This section seeks the thickness of a film with (11-20) faces that brings the surface energy of TaNbN2 (P-6m2) to 2.09 J/m² within 0.01 J/m², using a series of SevenNet-0 calculations in SevenNet. The set of settings at which calculations were possible is limited to 4.4, 5.9, 7.3 and 8.8 Å.

The search begins at 7.3 Å, where the value obtained is 2.07 J/m². This value is too low. Since a single run does not indicate in which direction to proceed, a second calculation is made at 4.4 Å, which yields 2.11 J/m². Since the results at 4.4 Å and 7.3 Å bracket the target, a run is made at 5.9 Å, which lies between them. The value obtained is 2.09 J/m². With this result inside the tolerance, the search is complete after three runs.